At which biaxial strain in the (0001) plane does the density of SiGe (R-3m) come to 3.90 g/cm³, within 0.01 g/cm³? This is determined here with PBE calculations carried out in GPAW 26.7.0. Runs can be carried out only at -2, -1, 0, +1 and +2 %, so the answer has to be found among these settings.

At +1 %, the first run gives a value of 3.72 g/cm³. Stretching a crystal usually lowers its density, as is known from physics. With the current value too low, this fixes the side on which the next setting lies, and -1 % was therefore run. Its result was 3.85 g/cm³.

A straight line through the last two results reaches the target at about -1.8 %. The nearest available setting is -2 %, which gives 3.91 g/cm³. This is within the tolerance, and the search ends here after three runs.